We look for the uniaxial strain along z that brings the width of the top valence band of CdS (wurtzite) to 1.84 eV within 0.01 eV, calculating with PBEsol in the unnamed code. The possible settings for a run are limited to -3, -2.4, -1.2, -0.6 and 0 %, so the answer has to be found among these values.

A first calculation at −2.4 % returns 1.82 eV.
The value lies below the target, and a single point does not tell the direction, so we try −1.2 % next and obtain 1.77 eV.
A linear estimate from the last two points puts the target near −2.88 %, so the run is made at −3 %, the closest setting available, and gives 1.85 eV.
The deviation from the target is now within the tolerance. The search therefore ends after three runs.